**A search among crystals that contain calcium for a chosen formation energy**

PBEsol calculations in GPAW 26.7.0, done one candidate at a time, are used to find which of 13 crystals that contain calcium has a formation energy within 0.09 eV/atom of -2.74 eV/atom. Earlier calculations provide the volume per atom of all candidates, listed here.

```
candidate,structure,volume per atom (Å³)
Ca2BiSbO6,C2/m,13.861
CaSn2PbO6,Pmm2,13.418
CaMnBi2,P4/nmm,26.048
Sr2Ca2SiGe,Pmn2_1,29.578
CaCdPd2,Heusler,18.338
CaSb2O6,P-31m,13.335
Ca2AlSb,Amm2,27.721
CaZrPt4,F-43m,17.653
CaHfS3,P3m1,21.359
CaVO3,cubic perovskite,10.701
Ba2CaMoO6,Fm-3m,14.563
CaCoNiP2,I-4m2,13.777
Ca2ScTaO6,Fm-3m,12.765
```

We can use a trend from earlier results for crystals that contain calcium: those with a larger volume per atom mostly show a higher formation energy.

1. CaCdPd2 is the first candidate. Its result is -0.52 eV/atom.
2. The result is too high. Going to a smaller volume per atom leads us to CaVO3 (volume per atom 10.701 Å³), with a result of -2.77 eV/atom.

This matches the target of -2.74 eV/atom within the tolerance, so this crystal is the one we were looking for, found after two runs.